For Si3N4 (I-43d), we look for the pressure at which the band gap comes to 4.730 eV, within 0.010 eV. Each run is a calculation with r2SCAN in Quantum ESPRESSO 7.5. The crystal structures were relaxed beforehand with PBE, a different method from the one used for these values. Calculations are available only at the following settings: 0, 5, 10, 15 and 20 GPa.

The search begins at 15 GPa, where the result is 4.847 eV. Too high, then. One result alone does not show the direction, so the next run is at 5 GPa. The result is 4.732 eV. The search therefore ends after two runs, since the result is within the tolerance.